The question is at which pressure the lattice parameter c of AlGa2P3 (I-4m2) reaches 16.3923 Å, within 0.0500 Å. I answered it with GFN1-xTB calculations in tblite 0.8.0. We can run the calculations at 0, 2, 4 and 8 GPa and at no other setting.

Starting at 8 GPa, the result is 16.2661 Å.

So far the value is too low. The next setting follows from the fact that pressure usually shortens the lattice parameters, which points to 2 GPa. Its result is 16.6298 Å.

The straight line through the two most recent points crosses the target at about 5.9 GPa. Running at 4 GPa, the nearest option, gives 16.4949 Å.

Settings 4 GPa and 8 GPa are neighbours, and their results enclose 16.3923 Å. Neither is close enough. The nearest result is 16.4949 Å, from 4 GPa. Drawing a straight line between the two, the target would be reached near 5.8 GPa.